## Screening crystals that contain indium for a target density

Which of 11 crystals that contain indium has a density of 5.36 g/cm³, within 0.20 g/cm³? The density is calculated with PBEsol in VASP 6.6.1, one candidate at a time. Each candidate is listed below with its mean atomic mass, which is already known.

```
candidate,mean atomic mass (u)
InPd2Sb (P4/mmm),112.4
InAg9Sn2 (P2),110.3
In2O3 (P-3m1),55.5
In6FeOs (Pmn2_1),116.9
In4Sb2PN (Pmm2),93.5
AlIn2SbP2 (I-4m2),73.4
ScIn2Cu3O6 (P-3m1),46.8
GaIn4As4P (R3m),86.0
Ga5In2N7 (I-4m2),48.3
In4Cu3 (I4/mmm),92.8
Al2Ga3InAs2N4 (P1),48.7
```

Earlier results for crystals that contain indium show that a higher mean atomic mass mostly comes with a higher density. This trend guides the choice of candidates.

For In4Sb2PN, the first candidate, the density comes out as 5.86 g/cm³.

The value lies above the target, so GaIn4As4P, whose mean atomic mass is lower at 86.0 u, is calculated next. It gives 5.38 g/cm³.

The result agrees with the target of 5.36 g/cm³ within the tolerance. The search ends with this crystal.